### Determination of the share of As replaced by N that yields a target mean nearest-neighbour distance in AlGa2In3As6 (P3m1)

The aim is to identify the share of As replaced by N for which AlGa2In3As6 (P3m1) exhibits a mean nearest-neighbour distance of 2.506 Å within 0.030 Å. The calculations employ PET-MAD-S 1.6 as implemented in UPET. The set of settings at which runs were possible comprises 0, 25, 50, 83.3 and 100 % and no others.

At 25 %, the first result is 2.357 Å.

The first value is below the target, and a single point cannot show the trend. A run at 0 % therefore follows, giving 2.511 Å.

This falls within the tolerance, and the search is accordingly concluded.

Between the runs, a value of exactly 2.506 Å is expected near 0.8 %.